The question now is which of 13 crystals of three elements has a minimum direct gap of 5.05 eV, to within 0.20 eV. I calculate the minimum direct gap with r2SCAN0 in VASP, one candidate at a time. Before these calculations, the structures had been relaxed with another method, namely HSE06.

What I have to start with is the mean atomic mass of each candidate, listed below.

```
candidate        mean atomic mass (u)
GaAgTe2 (I-42d)                108.20
CdPb5S6 (C2/m)                 111.73
ZrSiO4 (F-43m)                  30.55
ScB3N4 (P-43m)                  16.68
SrZrN2 (R-3m)                   51.71
InCuTe2 (I-42d)                108.39
SrSnO3 (I4/mcm)                 50.87
ScGa3N4 (P-43m)                 38.77
LaCuO2 (R-3m)                   58.61
Mg5CdS6 (C2/m)                  35.52
AlCuO2 (R-3m)                   30.63
TiSiO4 (F-43m)                  23.32
ScAl3N4 (P-43m)                 22.74
```

I rely on a pattern seen earlier for crystals of three elements: those with a higher mean atomic mass mostly show a smaller minimum direct gap.

I start with CdPb5S6, whose minimum direct gap comes out at 2.27 eV.

The result is too low. The next candidate should have a lower mean atomic mass, so I take LaCuO2, with 58.61 u, and obtain 5.07 eV.

That meets the target 5.05 eV within the tolerance, so the search ends with this crystal.